**Finding the volume per atom that gives Mn (diamond) a target pressure**

Calculations with r2SCAN in the unnamed plane-wave code are used to find out at which volume per atom the pressure of Mn (diamond) equals -2 GPa, to within 1 GPa. The set of settings for which runs can be carried out is fixed to 13.489, 14.075, 14.662, 15.247 and 15.835 Å³.

The starting point is 14.075 Å³, and the result there is 7 GPa. A result that is too high can be corrected with a known relation, namely that a smaller volume means a higher pressure. Following it, the search continues at 14.662 Å³, which gives 0 GPa. The change was in the right direction but too small. Moving further, to 15.247 Å³, gives -6 GPa. The search ends without a setting inside the tolerance. Between 14.662 Å³ and 15.247 Å³, two adjacent settings, the result passes through -2 GPa, yet neither run is close enough. The nearer one is 14.662 Å³, giving 0 GPa, and a linear estimate puts the target at roughly 14.86 Å³.

Each run mentioned above is summarised in the table that follows, in the order it was made.

```
volume per atom (Å³)	pressure (GPa)
14.075	7
14.662	0
15.247	-6
```